### Selecting a crystal with a prescribed volume per atom from crystals of space group P-3m1 that contain oxygen

Among 11 crystals of space group P-3m1 that contain oxygen, the aim is to find one whose volume per atom equals 23.72 Å³ to within 0.50 Å³. Candidates are calculated one after another with PBE in VASP. The table below lists each candidate together with its mean atomic mass, which is known beforehand.

```
candidate  mean atomic mass (u)
Be3Se2O                    33.5
Ta2PbO3                   102.8
In3O2                      75.3
Cu3O2                      44.5
La3LuO2                   103.9
Al3O2                      22.6
Li2ZrO2                    27.4
La2ZrO4                    61.9
Ba5HfO2                   112.1
Ga3O2                      48.2
Cd3O2                      73.8
```

The choice of candidates is guided by earlier results for crystals of space group P-3m1 that contain oxygen, in which a higher mean atomic mass mostly coincides with a larger volume per atom.

Starting with La2ZrO4, the volume per atom is found to be 18.21 Å³.

Because the result is too low, In3O2 is calculated next. Its mean atomic mass of 75.3 u is higher, and it yields 18.62 Å³.

Too low a value calls for a higher mean atomic mass, so Ta2PbO3 (102.8 u) follows. It gives 14.69 Å³.

With Ta2PbO3, the result moved away from the target. The mean atomic mass is therefore not all that counts, and further candidates are needed. To raise the value, the next candidate is Ba5HfO2, with a higher mean atomic mass of 112.1 u. Its result is 33.83 Å³.

The last two results, joined by a straight line, point to a mean atomic mass of about 107.2 u. La3LuO2, with 103.9 u, is the closest remaining candidate and gives 23.67 Å³.

The crystal therefore meets the requirement, and no further candidate is examined.